Setting the density of BaHg (CsCl type) by variation of pressure

The question addressed was at what pressure the density of BaHg (CsCl type) would be 8.599 g/cm³, with a tolerance of 0.020 g/cm³. It was answered by a series of PBEsol calculations in Quantum ESPRESSO. Runs were possible only at the following settings: 0, 0.5, 1 and 1.5 GPa.

The initial setting was 0 GPa, for which 8.215 g/cm³ was obtained. The current value was too low, and because pressure raises the density, the search turned to the side this implied. At 0.5 GPa the result was 8.348 g/cm³.

The last two results, joined by a straight line, pointed to roughly 1.44 GPa. Since 1.5 GPa was the nearest available setting, the run was made there, giving 8.594 g/cm³. The value was within the tolerance, so the search concluded after three runs.